Finding a match for a specified maximum atomic spin moment among crystals of space group P2/m

To find a crystal among 11 crystals of space group P2/m whose maximum atomic spin moment equals 2.54 μB within 0.08 μB, we calculated the maximum atomic spin moment candidate by candidate using PBE in GPAW. All calculations were performed on structures that had previously been relaxed with PBEsol.

Earlier calculations provide the density of states near the Fermi level for each candidate, and these values are collected in the following table.

| candidate | DOS within 0.2 eV of the Fermi level (states/eV per atom) |
|---|---|
| VFeB8 | 0.257 |
| Fe5Ni3Pt2 | 0.629 |
| VPtTe4 | 0.572 |
| FeCo3 | 0.995 |
| CoNiPd2 | 1.322 |
| MnFe2Ni3 | 0.958 |
| VBiTe4 | 0.596 |
| Al5CoCu3 | 0.438 |
| TiCr2MoN4 | 0.495 |
| HfTiCr2N4 | 0.241 |
| Fe4Ni5Pt | 0.743 |

Earlier results for crystals of space group P2/m show that those with a higher density of states near the Fermi level mostly also have a larger maximum atomic spin moment, and this trend guided the choice among the candidates. For the first candidate, VPtTe4, we obtain a maximum atomic spin moment of 1.54 μB. The value falls short of the target, and we therefore selected FeCo3, whose density of states near the Fermi level of 0.995 states/eV per atom is higher. Its calculation gives 2.49 μB. The crystal thus meets the target of 2.54 μB within the tolerance and is the one the search was aimed at.